The aim of this search is to find the isotropic strain at which the shortest interatomic distance of Be (hcp) reaches 2.254 Å, within 0.004 Å. The question is answered with PBE calculations in the unnamed code. It should be kept in mind that the runs are restricted to the settings -3, -2.5, -2, -1.5, -1, -0.5, 0, +0.5, +1, +1.5, +2, +2.5 and +3 %.

Starting at +3 %, the calculation returns 2.277 Å. Stretching the lattice lengthens the bonds, as is known from physics. With the current value too high, this fixes the side on which the next setting lies, and +1.5 % was therefore run. Its result was 2.244 Å.

The last two runs define a straight line that crosses the target at about +1.95 %. Of the available settings, +2 % is closest, and it yields 2.255 Å. This result lies close enough to the target, so no further runs are needed.